We have 14 crystals of space group I-42d and want one with a refractive index of 3.018, give or take 0.050. The refractive index is calculated with PBEsol, using VASP, for one crystal at a time.

For each candidate, the band gap is known from previous calculations. We list these values first.

```
candidate  band gap (eV)
LiInS2             2.182
Zn2SiO4            2.715
Al2AsP             1.361
CuBSe2             1.356
MgCdSe2            1.488
LiBO2              7.133
SiO2               5.779
LiAlTe2            2.240
CaCN2              3.641
CuBS2              1.634
ScInN2             1.850
LiInTe2            1.458
LiGaTe2            1.680
Mg2TeSe            2.252
```

We can use what is known about crystals of space group I-42d. In earlier results, those with a larger band gap mostly had a lower refractive index, and we choose the next candidate accordingly.

The search starts at LiAlTe2, and the refractive index we obtain is 2.510. Since we are below the target, we move to a smaller band gap. The candidate is CuBSe2 (1.356 eV), and it gives 3.146. A straight line through the last two results puts the target at a band gap of about 1.534 eV. Of the candidates left, MgCdSe2 comes nearest, with 1.488 eV, and it gives 2.428. We fell short, so next comes Al2AsP, whose band gap of 1.361 eV is smaller. Its result is 2.988. This crystal meets the target of 3.018 within the tolerance, so it is the one we were looking for. The search took four runs.